Question: which of these 10 crystals that contain magnesium reaches a band gap of 6.9 eV, within 0.1 eV? We answer it with r2SCAN in GPAW, one candidate per run. Before these calculations, the structures were relaxed with a different method, PBE. For every candidate, the mean atomic mass is known in advance. Here it is.

| candidate | structure | mean atomic mass (u) |
|---|---|---|
| MgGeN2 | P3m1 | 31.2 |
| MgZnCd2Se2S2 | Fmm2 | 67.1 |
| MgTi2PbO6 | I4mm | 42.3 |
| MgZn2 | cubic Laves | 51.7 |
| MgCd | WC type | 68.4 |
| MgInNi2 | Heusler | 64.1 |
| CaMgF4 | P4/mmm | 23.4 |
| MgSnAs2 | P3m1 | 73.2 |
| Mg2SnO4 | spinel | 33.0 |
| MgSiSb2 | Pna2_1 | 74.0 |

We use a trend from earlier results. In crystals that contain magnesium, a higher mean atomic mass usually comes with a smaller band gap. The search begins with MgCd, which gives 0.0 eV. Too low. We move to a lower mean atomic mass and choose CaMgF4, whose mean atomic mass is 23.4 u. The result is 6.9 eV. This matches the target of 6.9 eV. The search ends here.